The target is a volume per atom of 22.16 Å³ for LuAuSn (P6_3mc), with a tolerance of 0.08 Å³. The pressure is varied between runs, each calculated with MACE-MPA-0 in MACE. At settings other than 0, 1.5, 3, 4.5 and 6 GPa, no runs could be done.

Starting at 0 GPa, one obtains 23.00 Å³.

It is known that pressure lowers the volume per atom. With the current value too high, the search therefore moves to 1.5 GPa, where the result is 22.56 Å³.

By a linear estimate based on the last two runs, the target lies at about 2.9 GPa. The next run is therefore at 3 GPa, with the result 22.14 Å³.

With this value the tolerance is met, and the search is complete.

Each of the runs discussed above appears in the table below, in order of execution.

```
pressure (GPa)  volume per atom (Å³)
0                              23.00
1.5                            22.56
3                              22.14
```